# Choice of a crystal with a prescribed band gap from crystals that contain oxygen

To find which of 10 crystals that contain oxygen has a band gap of 0.89 eV within 0.10 eV, I calculated the candidates one by one using the unnamed code at the r2SCAN+rVV10 level. The candidates and their known mean atomic masses are as follows.

```
candidate  structure  mean atomic mass (u)
Al2O3         Cmc2_1                    20
WO3            Pm-3m                    58
SrO2          I4/mmm                    40
CaO        rock salt                    28
WO3           P6/mmm                    58
Ba2TiO4       P4/mmm                    55
TeO2        P4_12_12                    53
CaO         P6_3/mmc                    28
NaNbO3        P4/mbm                    33
SnO2            Pa-3                    50
```

For crystals that contain oxygen, earlier results indicate that the band gap is mostly smaller where the mean atomic mass is higher. I chose the candidates accordingly. I began with Al2O3, which gave 4.93 eV. As the result was above the target, the next candidate needed a higher mean atomic mass. WO3 (Pm-3m), with 58 u, gave 0.95 eV. Its value matches the target of 0.89 eV within the tolerance, so this is the crystal I was looking for.